This page tracks a search among 13 crystals of space group R3m. The goal is a maximum zone-centre phonon frequency without LO shift of 201 cm⁻¹, give or take 20 cm⁻¹. Candidates are calculated one by one with PET-MAD-S 1.6+D3(BJ) in UPET 0.3.1.

Earlier calculations cover the volume per atom of each candidate. The values are collected in this table.

| candidate | volume per atom (Å³) |
|---|---|
| SiPbCS | 21.72 |
| InSbTeSe2 | 27.61 |
| Sb2TeSe2 | 28.89 |
| LuAgPF | 16.21 |
| CdHg4S5 | 25.56 |
| AlInAsP | 23.93 |
| AlGa3TlAs5 | 23.93 |
| AlGa3TlN5 | 12.14 |
| GaInSeS | 25.21 |
| ZnSnO3 | 11.66 |
| Zn2PI | 25.04 |
| Cd7Se3S4 | 26.36 |
| ZnHgTeSe | 28.35 |

Earlier results for crystals of space group R3m show a trend. Those with a larger volume per atom mostly have a lower maximum zone-centre phonon frequency without LO shift. We use this to guide the choice. We start with ZnHgTeSe. The result is 180 cm⁻¹. This is too low. So we pick a crystal with a smaller volume per atom: InSbTeSe2, at 27.61 Å³. It gives 198 cm⁻¹. The result is close enough to the target. So this crystal is the one we wanted.